Search among crystals that contain titanium for a target effective electron mass

The target is an effective electron mass of 0.86 mₑ, within 0.02 mₑ. The candidates are 11 crystals that contain titanium. Each run uses LDA in VASP on one candidate. The following table gives the band gap of each candidate. The values come from earlier calculations.

<table>
<tr><th>candidate</th><th>structure</th><th>band gap (eV)</th></tr>
<tr><td>ZrTiGe2O6</td><td>I4mm</td><td>1.441</td></tr>
<tr><td>ZrTi2Pb3O9</td><td>Cm</td><td>1.992</td></tr>
<tr><td>BaSrTi2O6</td><td>R3m</td><td>1.868</td></tr>
<tr><td>BaCaHfTiO6</td><td>I-4</td><td>2.748</td></tr>
<tr><td>TiSi8SnC10</td><td>Pm</td><td>1.286</td></tr>
<tr><td>Ti2Bi2O7</td><td>Fd-3m</td><td>2.598</td></tr>
<tr><td>HfTi3O8</td><td>C222</td><td>2.242</td></tr>
<tr><td>HfTiSn2O6</td><td>Fm-3m</td><td>1.719</td></tr>
<tr><td>Sr2HfTiO6</td><td>P4/m</td><td>2.407</td></tr>
<tr><td>SrTi2SnO6</td><td>Fm-3m</td><td>1.336</td></tr>
<tr><td>Sr2TiPbO6</td><td>Amm2</td><td>1.177</td></tr>
</table>

For crystals that contain titanium, earlier results link band gap and effective electron mass. A higher value of one mostly comes with a higher value of the other. The choice of candidates follows this.

The first run is for Sr2HfTiO6. It gives 0.60 mₑ. This result is too low. A crystal with a larger band gap is therefore next. This is BaCaHfTiO6, with a band gap of 2.748 eV. It gives 1.77 mₑ. A linear estimate gives about 2.483 eV for the band gap. Among the remaining crystals, Ti2Bi2O7 at 2.598 eV is nearest. It gives 0.87 mₑ. The target of 0.86 mₑ is reached within the tolerance. This crystal is the answer, found after three runs.